The question here: at what biaxial strain in the (001) plane does the strain normal to the plane of TiSnPb2O6 (Amm2) reach −0.69 %, within 0.20 %? We answer it with WC calculations in SIESTA. Only the settings -1, -0.5, +0.5 and +1 % can actually be computed here.

Starting at −0.5 %, we obtain 0.87 %.
The current value is too high. From physics, a crystal that is stretched in a plane usually gets thinner across it, so the search moves on to +0.5 %. The result is −0.82 %.
This lands close enough to −0.69 %, and we stop.